## Search for the strain along [11-20] under uniaxial stress that gives WMoN2 (P3m1) a target volume per atom

The question is at which strain along [11-20] under uniaxial stress the volume per atom of WMoN2 (P3m1) reaches 10.07 Å³, within 0.01 Å³. Calculations with PBEsol in VASP answer it. The set of accessible settings is limited to 0, +1.2, +2.4 and +3.6 %.

The first setting is 0 %. It yields 9.93 Å³.

The last result was too low. It follows from physics that stretching a crystal usually gives it more volume. The search accordingly proceeds to +2.4 %. The run gives 10.05 Å³.

The direction was right. The step was too short. A run at +3.6 % follows and gives 10.11 Å³.

The search ends without a match. The target, 10.07 Å³, falls between the results for +2.4 % and +3.6 %. These two settings are adjacent. Neither lies within the tolerance. The best result is 10.05 Å³, obtained with +2.4 %. Interpolating linearly gives about +2.8 %.